Screening of crystals of three elements for a target minimum direct gap

Which of 10 crystals of three elements has a minimum direct gap of 1.561 eV, within 0.080 eV? Candidates are calculated one after another with HSE06+D3(BJ), run in VASP 6.6.1. Prior to these calculations, all structures had been relaxed with r2SCAN+D3(BJ).

Known in advance for all candidates is the mean atomic mass, given in the following table.

| candidate | structure | mean atomic mass (u) |
|---|---|---|
| AsTeI | P3m1 | 109.8 |
| H2Se6C7 | P-1 | 37.3 |
| SiCN2 | Pmn2_1 | 17.0 |
| AlGeTe3 | P-31m | 96.5 |
| Al2SeS | R3m | 41.2 |
| ZrSeS | P2/m | 67.4 |
| PTeI | P3m1 | 95.2 |
| SbTeI | P3m1 | 125.4 |
| ZrHfS4 | P-3m1 | 66.3 |
| BiTeI | P3m1 | 154.5 |

Previous results for crystals of three elements indicate that a higher mean atomic mass mostly comes with a smaller minimum direct gap. Candidates were chosen with this in mind. ZrHfS4 is calculated first. Its minimum direct gap comes out as 2.417 eV. The result is too high, so a crystal with a higher mean atomic mass is taken next: AsTeI, with 109.8 u. It gives 1.550 eV. This crystal matches the target, so the search is stopped. Total: two runs.